A crystal with a set volume per atom among crystals of four elements

The aim is to find, among 16 crystals of four elements, one with a volume per atom of 22.44 Å³, within 0.90 Å³. Candidates are calculated one by one with r2SCAN in VASP 6.6.1.

The table lists the known mean atomic mass of each candidate.

```
candidate	structure	mean atomic mass (u)
AlGaInAs3	Pm	73
Ti4W2CN	P-3m1	73
Be2Cd3Se4S	I-4m2	70
MgCdHgTe3	C222	120
Mg4ZrSnO8	F-43m	31
Na2CrNiF7	Imma	26
TiTaSiGe	Pmmn	82
La2SiGeO7	Cm	45
AlNiAgRu	F-43m	74
ZnGaInTe4	I-4	109
MgZnCd2Te4	P3m1	103
ZrHfTi2O8	I-4	41
Ca3Ag3BiP2	P-6	79
YScIn2N4	Pm	52
NbCo6Si2Ge4	P-6m2	61
Ba2TaBiO6	Amm2	76
```

The choice draws on earlier results for crystals of four elements: there, a higher mean atomic mass usually comes with a larger volume per atom.

1. Candidate one is La2SiGeO7, at 15.25 Å³.
2. A higher mean atomic mass should raise the result, so AlGaInAs3 (73 u) follows and gives 24.57 Å³.
3. A straight line through the last two results puts the target at a mean atomic mass of about 67 u. Of the remaining candidates, Be2Cd3Se4S comes nearest, at 70 u, and gives 23.05 Å³.

This is the crystal the search was looking for.